**Picking a crystal by its electronic permittivity from crystals that contain antimony**

Which of 10 crystals that contain antimony has an electronic permittivity of 8.2, within 0.2? I calculate the electronic permittivity with PBE in the unnamed plane-wave code, one candidate at a time. From earlier calculations I already know the band gap of every candidate:

| candidate | structure | band gap (eV) |
|---|---|---|
| Na3SbS4 | I-43m | 1.896 |
| Na3SbSe2S2 | Fmm2 | 1.380 |
| Na3SbSeS3 | R3m | 1.659 |
| SrSb2O6 | P-31m | 2.802 |
| SrBiSbO6 | P312 | 1.611 |
| Ag3SbS3 | R3c | 0.942 |
| B6Sb | R-3m | 2.005 |
| PbSb2O6 | P-31m | 1.980 |
| CaSb2O6 | P-31m | 2.719 |
| KSbS2 | R-3m | 0.964 |

For crystals that contain antimony, a larger band gap has mostly gone with a lower electronic permittivity in earlier results, and this guides my choice. The first candidate is PbSb2O6, and its electronic permittivity comes out as 4.5. This is too low, so I take a crystal with a smaller band gap next: Ag3SbS3, whose band gap is 0.942 eV. It gives 8.6. A straight line through the last two results puts the target at a band gap of about 1.043 eV. Of the candidates left, KSbS2 comes nearest (0.964 eV), and it gives 8.3. With this result I have found the crystal I was looking for.